## Finding the share of Se replaced by S that gives P2Se3 (C2/m) a chosen formation energy

For P2Se3 (C2/m), what share of Se replaced by S gives a formation energy of −0.0120 eV/atom within 0.0050 eV/atom? Calculations with PBE+D3(BJ), done in the unnamed plane-wave code, will tell us. The available settings are 0, 16.7, 66.7, 83.3 and 100 %. Any answer therefore has to be one of these values.

A first run at 83.3 % returns −0.1200 eV/atom. The value is below the target. With only one point we cannot yet say in which direction to move, so we try 16.7 % next and get −0.0237 eV/atom. The last step went the right way, but not far enough, so we go further, to 0 %. This gives −0.0100 eV/atom. The result at 0 %, −0.0100 eV/atom, is within the tolerance, so we stop here. For exactly −0.0120 eV/atom, interpolation between the runs points to roughly 2.4 %.